The aim is a minimum direct gap of 2.031 eV for ZnTe (P6_3mc), within 0.010 eV, by changing the biaxial strain in the (0001) plane. Each setting was calculated with HSE06@PBE, using GPAW. The structures were not relaxed with the same method. That step had been done with r2SCAN beforehand. Since the calculations can only be done at -1, 0, +1 and +2 %, the question really comes down to which of these settings gets closest.

A first run at 0 % gives 2.108 eV. Too high so far. To see which way the value moves, a second run was made at +2 %, with the result 1.888 eV. Drawing a straight line through the last two results puts the target at roughly +0.7 %. The closest setting I could use is +1 %, and it gives 2.027 eV. That is close enough to 2.031 eV, so no further runs were needed.